Let us ask at what biaxial strain in the (001) plane the density of SiGe5Sn4 (Imm2) equals 4.98 g/cm³, allowing a tolerance of 0.01 g/cm³. The answer comes from calculations with PBE, made in the unnamed plane-wave code. For this question the available settings are -1.5, 0, +1.5 and +3 %, and the answer must be drawn from among them.

At 0 %, the starting point, the result is 5.07 g/cm³. The value so far is too high. Since stretching a crystal usually lowers its density, the next setting lies on the side that corrects this, and it is +3 %. It gives 4.90 g/cm³.

A straight line through the last two points meets the target at about +1.6 %. The nearest available setting, +1.5 %, yields 4.98 g/cm³. This lies within the tolerance of the target, so the search ends after three runs.